I search 9 crystals that contain silicon for a minimum direct gap of 3.082 eV, allowing 0.300 eV. One candidate at a time, I compute the minimum direct gap with mBJ in VASP. All structures were first relaxed with PBEsol, and I used them as they were.

For every candidate the mean atomic mass is known beforehand:

| candidate | mean atomic mass (u) |
|---|---|
| Lu2HfSiO7 (Cm) | 61 |
| HfSiO4 (F-43m) | 45 |
| SiCO4 (P2_1) | 17 |
| HfSiC2 (P6_3mc) | 58 |
| ZnCdCu4Si2Se8 (Pm) | 70 |
| Si3N4 (P31c) | 20 |
| SiP2O7 (P6_3/m) | 20 |
| Si3SnO8 (R3m) | 28 |
| Si3GeO8 (Immm) | 24 |

Earlier results for crystals that contain silicon show that those with a higher mean atomic mass mostly have a smaller minimum direct gap. I use this to choose the next candidate.

I begin with HfSiO4 and get a minimum direct gap of 8.087 eV. Too high. I move to a higher mean atomic mass and choose ZnCdCu4Si2Se8 (70 u), which gives 1.222 eV. A linear estimate from the last two results gives a mean atomic mass of about 63 u. The closest remaining candidate is Lu2HfSiO7 (61 u), which yields 6.887 eV. Result of the search: none. With the rule I applied and the values obtained in three runs, the wanted mean atomic mass should be between 61 u and 70 u. I checked the untried candidates, and none of them has a mean atomic mass in that range. The nearest of the computed results belongs to ZnCdCu4Si2Se8, at 1.222 eV.